Searching among crystals of space group C2/m that contain oxygen for a target longitudinal speed of sound

Among 10 crystals of space group C2/m that contain oxygen, we look for a longitudinal speed of sound of 5.135 km/s, within 0.090 km/s, by computing one candidate at a time with MACE-MPA-0 in MACE.

All candidates come with a known mean atomic mass, given in the following table.

\begin{tabular}{lr}
\hline
candidate & mean atomic mass (u) \\
\hline
Mn4CdO8 & 35.40 \\
Cd2GeSn2O8 & 50.99 \\
Mg2CuHg3O6 & 67.49 \\
La2AlFeO6 & 45.66 \\
LaNbPb2O6 & 74.22 \\
Sr2NbRuO6 & 46.52 \\
Na3Y2ScO6 & 32.31 \\
LuYSi2O7 & 39.28 \\
Ba2LaTaO6 & 69.05 \\
Y2Si2O7 & 31.45 \\
\hline
\end{tabular}

The choice of candidates follows a trend seen in earlier results for crystals of space group C2/m that contain oxygen. In these, a higher mean atomic mass usually comes with a lower longitudinal speed of sound.

Our first calculation, for La2AlFeO6, gives 6.303 km/s. To bring the value down, we move to Mg2CuHg3O6, which has a higher mean atomic mass (67.49 u). Its result is 4.000 km/s. The result lies below the target, which points to Cd2GeSn2O8 with its lower mean atomic mass of 50.99 u. It yields 5.154 km/s. With this result inside the tolerance, the search identifies this crystal and concludes after three runs.